To locate the pressure at which Sr2ZnWO6 (Fm-3m) attains a volume per atom of 12.784 Å³ within 0.030 Å³, we performed PBE calculations in Quantum ESPRESSO at several settings. Within the present set of calculations, the setting can take only the values 0, 2, 4 and 8 GPa, and values in between are not accessible.

We begin at 0 GPa, where the calculation yields 12.956 Å³.

As the current result is too high and pressure lowers the volume per atom, the search continues on the side this indicates, with 4 GPa. That run gives 12.605 Å³.

Fitting a straight line to the last two results suggests a setting of about 2.0 GPa. The run at 2 GPa, which is closest to this estimate, gives 12.773 Å³.

This lies within the tolerance around the target of 12.784 Å³, so the search ends here after three runs.